**Searching crystals that contain tantalum for a target c-axis phonon-limited resistivity at 300 K**

Candidates from a set of 14 crystals that contain tantalum are calculated one at a time with PBEsol in the unnamed code, until one shows a c-axis phonon-limited resistivity at 300 K of 40 μΩ cm within 6 μΩ cm. The table below lists the Drude plasma energy of each candidate from earlier calculations.

```
candidate  structure  Drude plasma energy (eV)
TaVMoC2          R3m                      5.55
Ta2CuRu         P4mm                      3.92
TaNb2         I4/mmm                      8.33
Ta2WCN2        P-6m2                      2.34
ZrTaSi        P4/nmm                      4.15
TaNbC2          R-3m                      7.22
Ta2VCN2         P3m1                      3.69
TaCu2         P6/mmm                      4.86
TiTaN           P3m1                      3.16
Ta2CuRu       I4/mmm                      5.72
TaWSi4        P4/mmm                      3.86
TaSb2         I4/mcm                      4.35
Ta3C2           R-3m                      5.13
TaW2Mo3       P4/mmm                      7.29
```

We rely on earlier results for crystals that contain tantalum, in which a higher Drude plasma energy mostly accompanies a lower c-axis phonon-limited resistivity at 300 K, to select among the candidates.

A first calculation for TaVMoC2 gives 26 μΩ cm. Being below the target, this points to a crystal with a lower Drude plasma energy, and TaCu2, at 4.86 eV, yields 5 μΩ cm. With TaCu2, the result moves the wrong way, against the rule of thumb. This means Drude plasma energy does not account for everything, and we go on with the search. Since the result is too low, the next candidate has a lower Drude plasma energy. For ZrTaSi (4.15 eV), we obtain 36 μΩ cm. This crystal is the one sought, and the search ends.